The task is to pick out, from 14 crystals that contain chromium, one with a formation energy of -0.80 eV/atom within 0.06 eV/atom. The candidates are calculated singly with PBE in CP2K. Each candidate's mean atomic mass is known in advance, and the list is below.

```
candidate,structure,mean atomic mass (u)
NaCrP2S7,C2,32.9
CrAuTe2,P-3m1,126.0
CrAl10W,P312,42.1
Cr4GaCuS8,F-43m,42.7
CrMo3N2,C2/m,61.3
NbCrO4,I4_1md,34.8
Cr4GaS8,F-43m,41.1
NbCrC2,P4/mmm,42.2
Cr3FeCo2O8,R-3m,32.7
CrAuSe2,P-3m1,101.7
K3CrAgSeO8,P3m1,34.6
CrW2B2C,Amm2,75.6
ZrCr2N3,I4/mmm,39.5
Cr3MoN2,Imm2,46.7
```

In earlier results for crystals that contain chromium, those with a higher mean atomic mass have tended to show a higher formation energy, and we use that to choose the next candidate.

Starting with CrW2B2C, we get a formation energy of -0.05 eV/atom. That is too high, so we moved to a crystal with a lower mean atomic mass: Cr3MoN2, at 46.7 u. It gives -0.31 eV/atom. The result is above the target, so the next pick has a lower mean atomic mass. That is Cr3FeCo2O8, with 32.7 u, and it gives -1.59 eV/atom. From the last two points, a straight line suggests a mean atomic mass of about 41.3 u. We picked Cr4GaS8, the closest remaining candidate at 41.1 u, and got -0.81 eV/atom. This crystal meets the target of -0.80 eV/atom, which completes the search.